We sought the biaxial strain in the (0001) plane at which the strain normal to the plane of ZnBeTeSe (P3m1) reaches 0.51 % within 0.06 %, using PBE calculations in VASP 6.6.1. Calculations are available only at the following settings: -1.5, -0.75, +0.75 and +1.5 %.

An initial calculation at +0.75 % yields −0.30 %. Because a crystal that is stretched in a plane usually gets thinner across it, a value that is too low indicates on which side the target lies. The next run was therefore made at −0.75 % and yielded 0.31 %.

The straight line through the last two points meets the target at roughly −1.24 %. We therefore ran −1.5 %, the nearest available setting, and obtained 0.63 %. Neither −1.5 % nor −0.75 %, although adjacent and bracketing the target of 0.51 %, yields a result within the tolerance. The closest is obtained with −1.5 %, at 0.63 %. A linear estimate between the two results gives about −1.22 % for the point at which the target would be met.